For Ga2In2TeSe3 (P3m1), we vary the biaxial strain in the (0001) plane and calculate the volume per atom with PBE+D3(BJ) in GPAW 26.7.0 until it meets 27.302 Å³, within 0.050 Å³. For this question, the workflow performs runs at -2.4, -1.6, -0.8 and 0 % and at no intermediate setting.

At 0 %, the first calculation yields 28.250 Å³.

The value so far is too high. Since stretching a crystal usually gives it more volume, the search moves to -1.6 %, which gives 27.608 Å³.

The last two runs, joined by a straight line, point to roughly -2.36 %. At -2.4 %, the nearest available setting, the result is 27.282 Å³.

With the result inside the tolerance around the target of 27.302 Å³, the search finishes after three runs.

All runs described above appear in the table below, in the order in which they ran.

| strain (%) | volume per atom (Å³) |
|---|---|
| 0 | 28.250 |
| -1.6 | 27.608 |
| -2.4 | 27.282 |